## Determination of the pressure at which LiInO (P4/mmm) attains a target lattice parameter c

For LiInO (P4/mmm), the pressure giving a lattice parameter c of 4.3820 Å, with a tolerance of 0.0040 Å, was searched for. The calculations were carried out at the PBEsol level using Quantum ESPRESSO. Calculations can be performed only at the following settings: 0, 2.5, 5, 7.5 and 10 GPa.

The starting point was 0 GPa, for which 4.4486 Å was found. So far the result is too high. It is known that pressure usually shortens the lattice parameters. Accordingly, 5 GPa is chosen as the next setting, and 4.4018 Å is obtained. A straight line through the last two runs reaches the target at about 7.1 GPa. The nearest available setting, 7.5 GPa, was used next and gave 4.3811 Å. This lies within the tolerance, and the search is ended.